We want the band gap of CdSnPb2Se4 (R3m) to come to 0.22 eV, give or take 0.01 eV, by changing the strain along [0001] under uniaxial stress. Each run is a calculation with vdW-DF-cx in VASP 6.6.1. The crystal structures used here had been relaxed beforehand with HSE06. Only the following settings are available for runs: -1.6, -0.8, 0, +0.8 and +1.6 %.

A first calculation at +1.6 % yields 0.36 eV. The result at the extreme setting exceeds the target, which leaves settings on a single side. Of these, +0.8 % is the next to run, and it returns 0.32 eV. We moved in the right direction, but not far enough. The next run, at -0.8 %, gives 0.25 eV. The linear estimate from the last two runs is about -1.49 %. The nearest setting we can use is -1.6 %, and it yields 0.22 eV. This result is close enough to the target of 0.22 eV, and we stop here after four runs.